To locate the pressure giving a Grüneisen parameter of 1.357 (within 0.010) for ScAl3 (Cu3Au type), a series of PBEsol calculations was run in VASP 6.6.1. The grid of settings comprised 0, 5, 10, 15 and 20 GPa only.

At 0 GPa, the initial calculation yielded 1.564. The starting run was made at the end of the available range, and its value was too high. Only settings on one side were left, and 5 GPa was tried next. It gave 1.470. A linear estimate from the last two runs placed the target near 11.0 GPa, so the next run was made at 10 GPa, the closest available setting. It gave 1.402. According to a linear estimate based on the last two runs, the target lay at about 13.3 GPa. The next run was therefore made at 15 GPa, giving 1.351. The result met the target of 1.357 within the tolerance, so no further runs were made.